The target is a band gap of 3.150 eV, with a tolerance of 0.100 eV. There are 9 crystals of space group Pc that contain nitrogen to choose from. We calculate them one at a time, with r2SCAN in GPAW. Each candidate has a known mean atomic mass. The following table lists them.

| candidate | mean atomic mass (u) |
|---|---|
| Nb2AsN | 68.69 |
| Zn2SiGeN4 | 35.94 |
| Zn2SiSnN4 | 41.70 |
| Mg2SiGeN4 | 25.67 |
| ZnCd2WN4 | 66.26 |
| TaNbN2 | 75.47 |
| ScIn3N4 | 55.68 |
| Zn2GeSnN4 | 47.27 |
| AlIn3N4 | 53.43 |

We can use earlier results for crystals of space group Pc that contain nitrogen. In these, a higher mean atomic mass usually comes with a smaller band gap. So the mean atomic mass helps us choose. First we calculate ScIn3N4. The result is 1.185 eV. This falls short of the target. Next we look for a lower mean atomic mass. We take Zn2SiGeN4, whose mean atomic mass is 35.94 u. It yields 3.212 eV. So this crystal matches the target of 3.150 eV. We can stop the search now.